We calculate the band gap of 10 crystals of space group P31m that contain nitrogen one by one with PBEsol in the unnamed plane-wave code until one reaches 0.83 eV within 0.10 eV. Previous calculations already determine the volume per atom for every candidate, which the table summarises.

```
candidate   volume per atom (Å³)
Al2GaIn3N6                  13.1
Ga6PN5                      12.6
B6P5N                       10.5
Ga6As5N                     20.3
B6PN5                        6.8
AlGa2In3N6                  13.2
Al6PN5                      11.7
In6AsN5                     17.1
In6PN5                      16.8
GaIn5N6                     14.7
```

Among crystals of space group P31m that contain nitrogen, a larger volume per atom mostly goes with a smaller band gap, according to earlier results. The search uses this to pick the next candidate.

1. For the first candidate, Ga6PN5, the calculation yields 1.30 eV.
2. The result is too high. A larger volume per atom points to GaIn5N6, with 14.7 Å³, and the calculation gives 0.00 eV.
3. A straight line through the last two results puts the target at a volume per atom of about 13.4 Å³. Of the remaining candidates, AlGa2In3N6 comes closest, with 13.2 Å³, and gives 0.56 eV.
4. The last two results, joined by a straight line, point to a volume per atom of about 12.5 Å³. Among the candidates left, Al2GaIn3N6 with 13.1 Å³ is nearest, and its result is 0.77 eV.

The value lies within the tolerance, so this is the crystal in question and no further candidates need checking.